I want the biaxial strain in the (0001) plane at which TaNb2CN2 (P-6m2) has a volume per atom of 11.1 Å³, to within 0.1 Å³. The runs are PBEsol calculations in VASP 6.6.1. My calculations are restricted to 0, +1.5, +3 and +4.5 %, so the answer has to come from those runs.

At +3 % the first run gives 11.4 Å³.

Stretching a crystal usually gives it more volume. With the current value too high, that points me to +1.5 %, and the run there gives 11.1 Å³.

This is close enough to 11.1 Å³, and the search ends.